# CdTe (rock salt): mean nearest-neighbour distance against biaxial strain in the (111) plane

Task: find the biaxial strain in the (111) plane at which CdTe (rock salt) has a mean nearest-neighbour distance of 3.0235 Å, within 0.0020 Å. The runs use HSE06 in VASP. The choice of setting is limited to -1.5, -0.75, 0, +0.75 and +1.5 %.

Start at 0 %. The result is 3.0369 Å. So far the value is too high. Since stretching a crystal usually moves its atoms apart, we move to -1.5 %. The result is 3.0225 Å. This meets the target 3.0235 Å. No further runs are needed.